Finding a target maximum zone-centre phonon frequency without LO shift among crystals of four elements

We look for a maximum zone-centre phonon frequency without LO shift of 347 cm⁻¹, within 20 cm⁻¹, among 13 crystals of four elements. Each candidate is calculated separately. The method is MACE-MPA-0, the program MACE.

The table shows the mean nearest-neighbour distance for each candidate. These values come from earlier calculations.

| candidate | structure | mean nearest-neighbour distance (Å) |
|---|---|---|
| CoNiSi4Ge2 | Pm | 2.319 |
| LaMgPO | R-3m | 2.458 |
| Eu2ZrTiO6 | P4/mmm | 2.153 |
| EuTiSO2 | P4/mmm | 2.229 |
| ZrTiTa2O8 | Pmm2 | 2.013 |
| SnBiSbTe4 | I-4m2 | 3.092 |
| Mg2Co3Ni3C2 | P4mm | 2.043 |
| MnFe2Ni2Pt3 | Pmmm | 2.647 |
| InTl2AuCl6 | P-3m1 | 2.724 |
| Al4InAs2P3 | Imm2 | 2.423 |
| MgZn4Cd3O8 | Pm | 2.044 |
| Ga2In4As3P3 | Cm | 2.527 |
| ZrTiPb2O6 | Imm2 | 2.045 |

Earlier results for crystals of four elements show a pattern. Those with a larger mean nearest-neighbour distance mostly have a lower maximum zone-centre phonon frequency without LO shift. We use this to choose the next candidate.

First we calculate LaMgPO. Its maximum zone-centre phonon frequency without LO shift is 435 cm⁻¹. Too high. We need a larger mean nearest-neighbour distance, so we take MnFe2Ni2Pt3 (2.647 Å). It gives 234 cm⁻¹. A linear estimate through the two most recent results gives a mean nearest-neighbour distance of about 2.541 Å. Of the candidates still available, Ga2In4As3P3 lies nearest at 2.527 Å, and its result is 334 cm⁻¹. This is the crystal we want. It took three runs to find it.